The question is which biaxial strain in the (001) plane gives Al2Ru (Fddd) a band gap of 0.336 eV, within 0.010 eV. Runs at several settings with TASK in VASP 6.6.1 answer it. These calculations start from structures that had already been relaxed with r2SCAN. For reference, the available settings are -1, 0, +1 and +2 %, and no others.

We begin at 0 %, which gives 0.266 eV. Since the result is too low and the direction is not yet known, the next run is at -1 %. It yields 0.188 eV.

A linear estimate based on the two most recent runs points to about +0.9 %. Running at the nearest setting, +1 %, gives 0.335 eV. This lies within the tolerance, so the search ends after three runs.